The problem is to find the volume per atom at which the pressure of Zr (fcc) reaches 3.0 GPa, within 0.3 GPa. Calculations with BLYP in VASP are used to answer it. The search is restricted to the settings at which runs can be performed, namely 22.098, 23.059, 23.228, 24.02, 24.98 and 25.942 Å³.

The calculation at 24.02 Å³, our starting point, gives 0.1 GPa. As the value found so far is too low and a smaller volume means a higher pressure, the search continues with 22.098 Å³. The result at this setting is 8.5 GPa.

A straight line through the last two runs reaches the target at about 23.36 Å³. The nearest available setting is 23.228 Å³, which gives 3.2 GPa. This lies within the tolerance of the target, and the search ends here after three runs.